The aim of this part of the work was to locate the share of S replaced by Te for which the density of CaS (rock salt) equals 4.41 g/cm³ within a tolerance of 0.09 g/cm³. The calculations were carried out with PBEsol in VASP. Since runs are possible only at 0, 25, 50, 75 and 100 %, the answer is restricted to these values.

Starting at 75 %, we obtain 4.08 g/cm³. With the value below the target and only one run available, we probed the dependence with a calculation at 25 %, which gives 3.21 g/cm³.

A straight line through the last two results reaches the target at about 94 %. The nearest available setting is 100 %, which gives 4.46 g/cm³. This is close enough to the target of 4.41 g/cm³ to fall within the tolerance, which ended the search.

A complete record of the runs discussed above is given in the table that follows, in the order of their execution.

<table>
<tr><th>share replaced (%)</th><th>density (g/cm³)</th></tr>
<tr><td>75</td><td>4.08</td></tr>
<tr><td>25</td><td>3.21</td></tr>
<tr><td>100</td><td>4.46</td></tr>
</table>